# Finding a crystal with a chosen formation energy among crystals that contain silicon

Here we search among 14 crystals that contain silicon for a formation energy of 1.39 eV/atom. A result within 0.10 eV/atom counts as a match. We calculate the candidates one after another with PBEsol in VASP 6.6.1.

The table below lists the volume per atom of each candidate, known from earlier calculations.

| candidate | structure | volume per atom (Å³) |
|---|---|---|
| ZrTaSi2 | Pmc2_1 | 16.0 |
| MnSiO3 | R-3 | 9.4 |
| Ti3TaSi8 | C222 | 13.9 |
| TaV3Si3Ge | Pmm2 | 13.7 |
| Mn2CoNiSi2 | P-3m1 | 11.0 |
| ZrHfCo3NiSi4 | P2 | 13.1 |
| LaCoSi2 | Cmcm | 17.4 |
| Ti2Co2NiSi4 | P3m1 | 13.7 |
| SiGe4C3 | P3m1 | 14.8 |
| SiPb2C2 | R3m | 18.6 |
| Ti2NbSi2Ge | P2/m | 15.2 |
| ZnSiP2 | P3m1 | 18.9 |
| NiSi | NiAs type | 12.4 |
| HfSiO4 | P2_1/c | 9.9 |

Let us use what is already known about crystals that contain silicon. For these crystals, earlier results show that a larger volume per atom mostly comes with a higher formation energy, and this helps us decide which candidate to try. To begin, we calculate SiGe4C3 and obtain a formation energy of 1.10 eV/atom. Too low, so next comes Ti2NbSi2Ge with a larger volume per atom of 15.2 Å³, giving -0.52 eV/atom. The result for Ti2NbSi2Ge moved away from the target, against the rule of thumb. So the volume per atom is not all that matters here. We continue the search. Since the value is too low, a crystal with a larger volume per atom is chosen next. This is SiPb2C2, with 18.6 Å³, and it gives 1.34 eV/atom. This matches the target of 1.39 eV/atom, so this crystal is the one we were looking for. The search took three runs.